### Matching a wanted ionisation energy within films that contain cadmium

We look for a crystal with an ionisation energy of 6.167 eV, give or take 0.030 eV, among 12 films that contain cadmium. Each candidate is calculated in turn with PBE in VASP 6.6.1.

For each candidate, the mean nearest-neighbour distance from earlier calculations is listed here.

```
candidate            crystal structure                    film  mean nearest-neighbour distance (Å)
Zn4CdTe4S(100)                    Imm2                   6.5 Å                                2.529
CdHg4S5(100)                     I-4m2                   4.2 Å                                2.495
MgCd2Te3(11-20)                   P3m1                   9.3 Å                                2.795
ZnCdSe2(11-20)                    P3m1                   6.3 Å                                2.488
ZnCdHgSe3(11-20)                  P3m1                   6.4 Å                                2.542
HfCdO3(001)                       C2/m                  21.2 Å                                2.070
Zn2CdSe3(010)                     Imm2                   6.2 Å                                2.475
CdPbTe2(11-20)                    R-3m                   9.0 Å                                2.885
Sr3Cd3Ge3Te8S4(100)                  –  13 Å, S at the surface                                2.653
HgCdTe2(11-20)                       –  7 Å, Te at the surface                                2.820
MgZn2CdTe4(010)                     Cm                   4.5 Å                                2.645
CdTe(11-20)                   wurtzite                  11.7 Å                                2.823
```

In films that contain cadmium, as earlier results show, the ionisation energy mostly decreases as the mean nearest-neighbour distance becomes larger. This served as our guide in the search.

1. The search begins with MgCd2Te3(11-20). Its ionisation energy is 5.490 eV.
2. Since the value is too low, the next choice is Zn2CdSe3(010), with a smaller mean nearest-neighbour distance of 2.475 Å. Its result is 5.749 eV.
3. To bring the value up, we take HfCdO3(001), which has a smaller mean nearest-neighbour distance (2.070 Å). This gives 6.152 eV.

That matches the target of 6.167 eV, and the search stops after three runs.